Among 15 crystals of space group R3m that contain nitrogen, the aim is to find one with a shear modulus of 74.8 GPa, within 4.0 GPa, by calculating the shear modulus with PET-OMAD-S in UPET 0.3.1 for one candidate after another. The table below summarises the volume per atom of the candidates, known from earlier calculations.

```
candidate   volume per atom (Å³)
YSc2Al2N5                  10.61
InBAsN                     14.78
Zr2Nb2RuN5                 10.74
ScInN2                     14.82
Ga5AsP2N2                  16.85
AlGa4P4N                   18.06
Y2Sc2GaN5                  12.02
Mg4Si3SnN8                 11.61
YSc2GaN4                   11.46
InBSbN                     17.01
Zr2HfNb2N5                 11.17
SiGe4SnN8                  10.20
Al4As2PN                   18.89
InBPN                      13.74
HfTiN2                     13.08
```

For crystals of space group R3m that contain nitrogen, earlier results indicate that the shear modulus is mostly lower where the volume per atom is larger. The search uses this as a guide.

Calculated first, Al4As2PN gives 29.7 GPa. Since the result is too low, the next candidate has a smaller volume per atom. This is ScInN2, at 14.82 Å³, and it gives 45.1 GPa. That is too low, so a crystal with a smaller volume per atom comes next: HfTiN2, whose volume per atom is 13.08 Å³. It gives 74.0 GPa. The crystal thus meets the target within the tolerance, and the search ended.